At which pressure does the density of TaVS5 (Pm) reach 5.912 g/cm³, within 0.070 g/cm³? Calculations with PBEsol in GPAW answer this. Only the values 0, 3, 6, 9 and 12 GPa can be sampled in the calculations.

The starting point is 0 GPa. It gives 4.645 g/cm³. The value so far is too low. We know that pressure raises the density. The next run therefore used 3 GPa. It gave 4.924 g/cm³. The last two runs, joined by a straight line, point to about 13.6 GPa. At 12 GPa, the nearest available setting, the result is 6.048 g/cm³. A setting between 3 GPa and 12 GPa is next, since the target lies between their results. At 9 GPa, the value is 5.699 g/cm³. We found no setting that fits. 9 GPa and 12 GPa are neighbouring settings, and their results bracket the target of 5.912 g/cm³. Both fall outside the tolerance. 12 GPa gives the closest value, 6.048 g/cm³. A straight line between the two results meets the target at about 10.8 GPa.